At which pressure does Al2Co4Si3Ge (Cm) attain a lattice parameter c of 6.6909 Å, within a tolerance of 0.0100 Å? Calculations with optPBE-vdW in VASP 6.6.1 are used to answer this. The set of admissible settings is restricted to 0, 5, 10 and 15 GPa.

The search begins at 0 GPa, where the result is 6.8912 Å.
With the value too high, the relation that pressure usually shortens the lattice parameters determines the side on which to continue. The run at 10 GPa returns 6.7470 Å.
A straight line through the last two runs reaches the target at about 13.9 GPa. The nearest available setting is 15 GPa, which gives 6.6883 Å.
The deviation from 6.6909 Å is within the tolerance. The search is therefore complete after three runs.

For reference, all runs described above are summarised below in chronological order.

<table>
<tr><th>pressure (GPa)</th><th>c (Å)</th></tr>
<tr><td>0</td><td>6.8912</td></tr>
<tr><td>10</td><td>6.7470</td></tr>
<tr><td>15</td><td>6.6883</td></tr>
</table>